I am searching 10 crystals of space group R-3m that contain nitrogen for a Young's modulus of 311.1 GPa, within 8.0 GPa, calculating one candidate at a time with SevenNet-l3i5 in SevenNet 0.13.0.

From earlier calculations I already have the formation energy of each candidate:

```
candidate,formation energy (eV/atom)
InCu2N,0.55
GeSnN2,0.54
Hf5CN4,-1.67
Zr2Hf2C3N,-1.18
Y2ScInN4,-1.28
Zr2V2C3N,-0.69
ZrCr3N4,-0.72
Nb3N2,-0.81
MgZn3Si4N8,-0.50
HfTi4N5,-1.76
```

Previous results for crystals of space group R-3m that contain nitrogen link a higher formation energy with a lower Young's modulus in most cases, and I choose the next candidate with that in mind. First run: ZrCr3N4, with a Young's modulus of 201.9 GPa. That is too low, so next is a crystal with a lower formation energy: HfTi4N5, at -1.76 eV/atom. It gives 348.4 GPa. The last two results point, along a straight line, to a formation energy near -1.50 eV/atom. I ran Hf5CN4, whose formation energy is -1.67 eV/atom, and got 325.8 GPa. That is too high, so next is a crystal with a higher formation energy: Y2ScInN4, at -1.28 eV/atom. It gives 242.1 GPa. Stopping the search. By the guiding rule and what I have computed, the formation energy of the crystal I am after should sit between -1.67 eV/atom and -1.28 eV/atom. None of the remaining candidates lies there. Closest so far: Hf5CN4, at 325.8 GPa.